Calculations with G0W0@LDA, run in ABINIT 10.8.3, are made one candidate at a time to find which of 9 crystals of space group P-3m1 reaches a minimum direct gap of 5.31 eV, within 0.20 eV. Structural relaxation was done beforehand, with PBE+D3(BJ).

For every candidate, the mean atomic mass is known in advance and given below.

```
candidate  mean atomic mass (u)
CaH2O2                       15
MgH2O2                       12
TiSnS4                       49
ZrHfS4                       66
GeO2                         35
MoTeS                        85
MoSeS                        69
ZrSnS4                       56
In2S3                        65
```

The choice here is guided by earlier results for crystals of space group P-3m1: a higher mean atomic mass mostly comes with a smaller minimum direct gap.

1. The first candidate is MoTeS, and its minimum direct gap comes out as 1.68 eV.
2. The value falls short of the target, so the next choice is TiSnS4, whose mean atomic mass is lower at 49 u. Its result is 1.44 eV.
3. The rule of thumb did not hold for TiSnS4, whose result lies further from the target. The mean atomic mass alone does not decide the outcome, and the search continues. To bring the value up, the search moves to a lower mean atomic mass. With 12 u, MgH2O2 is chosen, and it gives 7.61 eV.
4. To bring the value down, the search moves to a higher mean atomic mass. With 35 u, GeO2 is chosen, and it gives 5.30 eV.

This is the crystal that was sought, and no further candidates need to be checked.